Using VASP with AM05, we search for the pressure at which the maximum zone-centre phonon frequency without LO shift of Sn (diamond) equals 192.37 cm⁻¹, allowing 2.00 cm⁻¹. Runs can be performed at 0, 2, 4 and 6 GPa, but not at any intermediate setting.

The first calculation, at 4 GPa, yields 203.03 cm⁻¹. That is above the target. A second run, at 6 GPa, gives 211.10 cm⁻¹ and shows the direction. By a linear estimate the target lies near 1.4 GPa. The nearest setting we can use is 2 GPa, which gives 192.60 cm⁻¹. This is within the tolerance, so the search ends here after three runs.

The runs are gathered in the table that follows, in the order they were performed.

```
pressure (GPa)  max. phonon at Γ, no LO shift (cm⁻¹)
4                                             203.03
6                                             211.10
2                                             192.60
```